We want the minimum direct gap of ZnSe (zinc blende) to equal 1.011 eV, within 0.006 eV. The setting we vary is the strain along [110] under uniaxial stress. Each run is an LDA calculation in GPAW 26.7.0. The crystal structures were relaxed before these calculations. This was done with another method, r2SCAN. Keep in mind that only a few settings are available. They are 0, +0.75, +1.5 and +2.25 %.

At 0 %, the first calculation yields 1.097 eV. The first run sat at one end of the range of settings, and its result came out too high. That leaves settings on one side only. The next run, at +0.75 %, gives 1.063 eV. The result got closer to the target. It still has not reached it. We go on to +1.5 % and get 1.031 eV. The last two runs define a straight line. That line hits the target near +1.97 %. We run at +2.25 %, the nearest setting, and obtain 0.999 eV. No setting hits the target this time. The neighbours +1.5 % and +2.25 % give results on either side of 1.011 eV. Neither is within the tolerance. The nearer one is +2.25 %, at 0.999 eV. If we join the two results with a straight line, it reaches the target at about +1.97 %.

Let us gather all the runs in one place. The table below shows them in the order they were made.

| strain (%) | minimum direct gap (eV) |
|---|---|
| 0 | 1.097 |
| 0.75 | 1.063 |
| 1.5 | 1.031 |
| 2.25 | 0.999 |